Tuning the mean nearest-neighbour distance of ZnHgSeS (R3m) through the strain along [0001] under uniaxial stress

To find the strain along [0001] under uniaxial stress at which ZnHgSeS (R3m) attains a mean nearest-neighbour distance of 2.4256 Å, within 0.0007 Å, we performed a series of Stillinger-Weber calculations with LAMMPS. Since runs are possible only at -1, 0, +1 and +2 %, the answer is restricted to these values.

An initial calculation at +2 % yields 2.4398 Å. It is known that stretching a crystal usually moves its atoms apart. As the current result was too high, this pointed to 0 % as the next setting, and the run there gave 2.4303 Å. From a linear estimate through the previous two runs, the target should lie at about −1.0 %. The closest setting that can be used is −1 %, and it gives 2.4257 Å. This value lies within the tolerance, so the search was complete after three runs.